Calculations with WC in Quantum ESPRESSO 7.5 are used to find the biaxial strain in the (010) plane at which the band gap of MgSiN2 (Pna2_1) is 4.022 eV, within 0.020 eV. Prior to these calculations, all structures were relaxed with PBEsol. Calculations can be carried out only at 0, +1, +2 and +3 %.

Starting at +1 %, the calculation returns 3.933 eV. As the result is too low and its dependence on the setting is not yet known, a second run follows at +2 %, which yields 3.823 eV. Linear estimation from the last two results places the target near +0.2 %. The closest setting available is 0 %, where the value is 4.033 eV. Since this is within the tolerance, the search terminates here, having required three runs.